SevenNet-l3i5+D3(BJ) calculations in SevenNet are run on 9 crystals that contain bismuth, one at a time, until one shows a Young's modulus of 32 GPa within 6 GPa.

Known volumes per atom from earlier calculations, one per candidate:

```
candidate              volume per atom (Å³)
Bi3SbBr4O4 (I4mm)                     20.44
Ca8BiAs3O2 (Amm2)                     23.25
NaSn2BiO6 (P4/mmm)                    13.27
GeSnBi2O7 (Imma)                      12.99
BiSb3S6 (R3m)                         23.51
Li2BiCl5 (I4/m)                       23.91
BiSbSe3 (R3m)                         27.01
HfRhBi (half-Heusler)                 21.49
Bi4Te2SeS3 (Pm)                       28.70
```

In earlier results on crystals that contain bismuth, the Young's modulus was mostly lower for those with a larger volume per atom. This trend guides the choice.

The search starts with NaSn2BiO6, which yields 186 GPa. The last result is above the target, so BiSbSe3 follows, whose volume per atom of 27.01 Å³ is larger. It yields 46 GPa. A straight line through the two latest results reaches the target at a volume per atom near 28.38 Å³. Bi4Te2SeS3 has the closest volume per atom of the remaining crystals, 28.70 Å³, and yields 34 GPa. This crystal is the one that was looked for, so the search ends after three runs.